**Films that contain arsenic: search for a prescribed ionisation energy**

The aim is to identify which of 9 films that contain arsenic has an ionisation energy of 5.42 eV, within 0.02 eV. The ionisation energy is calculated for one candidate at a time, using r2SCAN in GPAW 26.7.0. All calculations were performed on structures that had been relaxed beforehand with LDA. For all candidates, the band gap has already been calculated. The values are collected below.

\begin{tabular}{lrrr}
\hline
candidate & crystal structure & film & band gap (eV) \\
\hline
BeGeAs2(11-20) & R3m & 7.6 Å & 0.386 \\
Ga3AlAs4(010) & Cm & 9.9 Å & 1.637 \\
GaInBiAs(11-20) & P3m1 & 4.3 Å & 1.623 \\
Ga3SbAsP(11-20) & P3m1 & 4.0 Å & 1.821 \\
GaInAsP(11-20) & R3m & 8.1 Å & 1.463 \\
GaAs(110) & Pa-3 & 12.2 Å & 0.478 \\
GaAlAs2(010) & Cm & 17.9 Å & 1.579 \\
Al2BiAs(11-20) & R3m & 8.4 Å & 0.937 \\
Ga3AsP2(100) & I-4m2 & 7.7 Å & 1.315 \\
\hline
\end{tabular}

Among films that contain arsenic, a larger band gap has mostly been found together with a higher ionisation energy in earlier results, and the search is directed accordingly.

The search begins with GaInBiAs(11-20). Its ionisation energy is calculated to be 5.11 eV. This is too low, so a crystal with a larger band gap is chosen next: Ga3SbAsP(11-20), with a band gap of 1.821 eV. It gives 5.43 eV. The value agrees with the target of 5.42 eV within the tolerance, so this crystal is the one being looked for.